Question: at what biaxial strain in the (001) plane is the maximum zone-centre phonon frequency without LO shift of ZrSiO4 (I4_1/amd) equal to 971.5 cm⁻¹, within 2.0 cm⁻¹? Method: PBEsol calculations with the unnamed plane-wave code. Keep in mind that runs can be done at -1, 0, +1 and +2 % and nowhere in between.

We start at 0 % and get 994.1 cm⁻¹.

The value is too high. With only one run we cannot yet tell which direction lowers it, so a second run follows at −1 %: 1007.0 cm⁻¹.

Draw a straight line through the last two results: it hits the target near +1.8 %. The nearest setting we can use is +2 %, and it gives 972.2 cm⁻¹.

This is within the tolerance, so the search stops here.